Search for the biaxial strain in the (0001) plane that sets the mean nearest-neighbour distance of Ga3SbAsP (P3m1)

At what biaxial strain in the (0001) plane does the mean nearest-neighbour distance of Ga3SbAsP (P3m1) reach 2.423 Å, within 0.001 Å? Calculations with LDA in CP2K are used to answer this. The available settings are limited to -1.5, -0.75, 0, +0.75 and +1.5 %.

The first run, at 0 %, gives 2.418 Å. It is known that stretching a crystal usually moves its atoms apart. With the value so far too low, the search moves to +1.5 %, which yields 2.427 Å. A linear estimate from the last two runs places the target near +0.83 %. The closest setting that can be run is +0.75 %, and it gives 2.422 Å. The target value 2.423 Å is reached within the tolerance, which ends the search.